# Film height of W3MoSe6S2 (single layer) as a function of biaxial strain in its plane

Here the film height of W3MoSe6S2 (single layer) should come out at 3.361 Å, within 0.006 Å. The unknown is the biaxial strain in its plane. We search for it with PET-OMat-S runs in UPET. Runs are only possible at -3, -1.5, 0, +1.5 and +3 %.

The first run is at 0 %. It gives 3.410 Å. The result lies above the target, and one run gives no direction. So we also run at −3 %, which gives 3.485 Å. A linear estimate from the last two points puts the target near +2.0 %. We run at +1.5 %, the closest setting on offer, and get 3.376 Å. The change was in the right direction but too small. At +3 %, further along, we get 3.344 Å. Settings +1.5 % and +3 % sit next to each other. Their results lie either side of 3.361 Å. Neither falls within the tolerance. The best available is +1.5 %, at 3.376 Å. Drawing a line between the two results gives about +2.2 %.